We want to find the biaxial strain in the (010) plane at which Ni7PtSi6Ge2 (Pm) has a mean nearest-neighbour distance of 2.327 Å, within 0.001 Å. To find it, we use calculations with MACE-MPA-0, carried out in MACE 0.3.16. Calculations are available only at the following settings: -1.2, 0, +1.2 and +2.4 %.

At 0 %, the first calculation gives 2.317 Å.

The value so far is too low. Since stretching a crystal usually moves its atoms apart, the next setting should lie on the side this indicates, so we try +1.2 %. It gives 2.322 Å.

From a straight line through the two most recent results, the target lies at about +2.4 %. So the next run is at +2.4 %, the nearest available setting. It gives 2.327 Å.

With 2.327 Å at +2.4 %, the target of 2.327 Å is reached, after three runs in all.